Question: at what biaxial strain in the (001) plane is the mean nearest-neighbour distance of Ag5Cl4F (I4/mmm) equal to 2.595 Å, within 0.001 Å? Method: GFN1-xTB calculations with tblite. Keep in mind that runs can be done at -1.2, 0, +1.2 and +2.4 % and nowhere in between.

Start with 0 %: the result is 2.566 Å.

The value is too low. Since stretching a crystal usually moves its atoms apart, the next setting to try is +2.4 %, which gives 2.595 Å.

This meets the target within the tolerance, and the search ends.